Calculations with PBE in CP2K are used to search 14 films with (110) faces for one with a density of states near the Fermi level of 0.352 states/eV per atom, within 0.040 states/eV per atom. Only one candidate is calculated at a time.

The mean nearest-neighbour distance of each candidate is known from earlier calculations and is listed in the table below.

```json
[
  {"candidate": "GaAlAs2(110)", "crystal structure": "P4/mmm", "film": "10.7 Å", "mean nearest-neighbour distance (Å)": 2.60},
  {"candidate": "LaPtGe(110)", "crystal structure": "I4_1md", "film": "6.1 Å", "mean nearest-neighbour distance (Å)": 2.66},
  {"candidate": "HfTiCN(110)", "crystal structure": "P4/mmm", "film": "4.5 Å", "mean nearest-neighbour distance (Å)": 2.14},
  {"candidate": "Li5Sc2(110)", "crystal structure": "–", "film": "11 Å, Sc at the surface", "mean nearest-neighbour distance (Å)": 3.02},
  {"candidate": "Sc2ZnPt(110)", "crystal structure": "Heusler", "film": "9.3 Å", "mean nearest-neighbour distance (Å)": 2.74},
  {"candidate": "TiNbSi4(110)", "crystal structure": "F222", "film": "6.2 Å", "mean nearest-neighbour distance (Å)": 2.46},
  {"candidate": "ZrHfC2(110)", "crystal structure": "P4/mmm", "film": "9.3 Å", "mean nearest-neighbour distance (Å)": 2.27},
  {"candidate": "NaLa2Tl3(110)", "crystal structure": "–", "film": "8 Å, La at the surface", "mean nearest-neighbour distance (Å)": 3.33},
  {"candidate": "TiN(110)", "crystal structure": "rock salt", "film": "4.5 Å", "mean nearest-neighbour distance (Å)": 2.06},
  {"candidate": "Ru(110)", "crystal structure": "fcc", "film": "6.7 Å", "mean nearest-neighbour distance (Å)": 2.57},
  {"candidate": "NiPdSiGe(110)", "crystal structure": "Pmm2", "film": "9.3 Å", "mean nearest-neighbour distance (Å)": 2.43},
  {"candidate": "WO2(110)", "crystal structure": "P4_2/mnm", "film": "3.5 Å", "mean nearest-neighbour distance (Å)": 1.96},
  {"candidate": "PdIr(110)", "crystal structure": "P4/mmm", "film": "9.7 Å", "mean nearest-neighbour distance (Å)": 2.68},
  {"candidate": "TaNbMo2(110)", "crystal structure": "Heusler", "film": "9.0 Å", "mean nearest-neighbour distance (Å)": 2.73}
]
```

Earlier results for films with (110) faces show that those with a larger mean nearest-neighbour distance mostly have a higher density of states near the Fermi level. This is used to guide the choice of the next candidate.

The first candidate is Li5Sc2(110), and its density of states near the Fermi level is found to be 1.190 states/eV per atom. This is too high, so a crystal with a smaller mean nearest-neighbour distance is taken next: HfTiCN(110), whose mean nearest-neighbour distance is 2.14 Å. It gives 0.331 states/eV per atom. The search is concluded here, as this crystal gives the required value.